The aim is the share of Pd replaced by Pt at which the density of CrPd4 (I4/m) comes to 11.1 g/cm³, within 0.4 g/cm³. The runs use PBEsol in the unnamed code. Calculations are available only at 0, 25, 62.5, 75 and 100 %.

The first run, at 75 %, gives 17.3 g/cm³. This is too high, and a single run does not show which way to go. A second run at 100 % gives 19.2 g/cm³. That moved away from the target, so the search turns to 62.5 % on the other side, which gives 16.2 g/cm³. The last step went the right way but not far enough. The next run, further on at 0 %, gives 11.1 g/cm³. That result meets the target of 11.1 g/cm³ within the tolerance. The search stops after four runs.